**Looking through crystals that contain gallium for a target value of elastic constant C11**

Goal: among 9 crystals that contain gallium, find one with an elastic constant C11 of 142 GPa (tolerance 8 GPa). Each candidate is calculated separately in SevenNet at the SevenNet-l3i5+D3(BJ) level. From previous calculations, the formation energy of each candidate is listed below.

```
candidate	structure	formation energy (eV/atom)
Al4GaP5	I-4	-0.558
GaInS2	P6_3mc	-0.634
Ga3In2SbAs4	R3m	-0.175
ScAlGa2S6	R3	-1.107
ScAlGa2O6	R3	-2.596
GaInTe2	P-6m2	-0.287
GaInSe2	R3m	-0.495
ScGa2InO6	P-3m1	-2.284
Ga4TeSe2S	P3m1	-0.506
```

Among crystals that contain gallium, a higher formation energy mostly goes with a lower elastic constant C11, according to earlier results. The choice follows this.

Run 1 is ScGa2InO6. Result: 268 GPa.

To bring the value down, ScAlGa2S6 is chosen (formation energy -1.107 eV/atom, higher). Result: 146 GPa.

It meets the target of 142 GPa. This is the crystal sought.